Goal: a volume per atom of 13.68 Å³ for Al2Os (I4/mmm), within 0.02 Å³, by varying the biaxial strain in the (110) plane. All runs use LDA in GPAW. The available settings are -1, -0.5, 0, +0.5 and +1 %. Runs at other settings are not possible.

Run 1 at 0 %: 13.49 Å³. The current value is too low. Since stretching a crystal usually gives it more volume, the next run uses +1 %, which gives 13.69 Å³. With this result inside the tolerance, the search for 13.68 Å³ is complete.